Aim: find the share of Ti replaced by Hf at which the volume per atom of ZrTi3O8 (C222) reaches 13.17 Å³, within 0.09 Å³. Calculations with MACE-MPA-0 in MACE answer this. Runs are possible only at 0, 33.3, 66.7 and 100 %.

The search starts at 66.7 %. The result is 13.81 Å³. This is too high. The direction is not yet known, so a second run is made at 100 %. It gives 14.44 Å³. A linear estimate from the last two runs gives about 33 %. The run is made at 33.3 %, the nearest setting. Result: 13.19 Å³. This lies within the tolerance. The search is complete after three runs.